Calculations with PET-OMAD-S in UPET are used to determine the share of Mg replaced by Cd at which the lattice parameter c of CaMg2Sb2 (P-3m1) equals 7.477 Å, within 0.001 Å. Runs can be performed at 0, 25, 50, 75 and 100 %, and at no other setting.

Starting at 0 %, the calculation returns 7.457 Å. The first run used the extreme setting at one end of the available range, and its value was already too low. Only settings on one side of it could therefore raise the value, and the next run used 25 %, which gave 7.468 Å. A straight line through the last two runs reaches the target at about 45 %. The nearest available setting is 50 %, which gives 7.478 Å. The deviation from the target is within the tolerance. The search therefore ends.